At which biaxial strain in its plane does the minimum direct gap of Ge2TeSe (single layer) reach 1.334 eV, within 0.020 eV? Calculations with G0W0@r2SCAN in VASP answer this. Before these calculations, the structures had been relaxed with PBEsol. Only the values -1.5, -0.75, 0, +0.75 and +1.5 % can be sampled in the calculations.

At 0 %, the first run gives 1.094 eV. Too low so far. To find the direction, a second run is made at +1.5 %, giving 1.326 eV. The result is within the tolerance, so the search stops. In total we made two runs.